Let's find a crystal among 8 crystals that contain gallium whose Young's modulus is 352.22 GPa, within 10.00 GPa. We run MACE 0.3.16 with MACE-MPA-0+D3(BJ) on one candidate at a time.

Earlier calculations give us the formation energy of every candidate, as listed here:

\begin{tabular}{lrr}
\hline
candidate & structure & formation energy (eV/atom) \\
\hline
GaCuS2 & R-3m & -0.449 \\
YSc3GaN5 & R3m & -1.641 \\
Sc3AlGaN5 & I4mm & -1.470 \\
Y2Sc9GaN12 & C2/m & -1.861 \\
Sc8Al2GaInN12 & P-1 & -1.610 \\
ScGa2N3 & Imm2 & -0.939 \\
Lu2AlGaO6 & P-6m2 & -3.294 \\
AlGa3In2Sb6 & Cm & -0.087 \\
\hline
\end{tabular}

Earlier results for crystals that contain gallium show that those with a higher formation energy mostly have a lower Young's modulus, and we use this to guide the choice.

Starting with ScGa2N3, the Young's modulus is 170.95 GPa. This is below the target. The next crystal is YSc3GaN5, whose formation energy of -1.641 eV/atom is lower. It gives 312.42 GPa. From the last two results, a straight line says we need a formation energy of roughly -1.838 eV/atom. Among the remaining crystals, Y2Sc9GaN12 is nearest with -1.861 eV/atom. Its result is 345.54 GPa. So this crystal is the one we wanted, and we are done.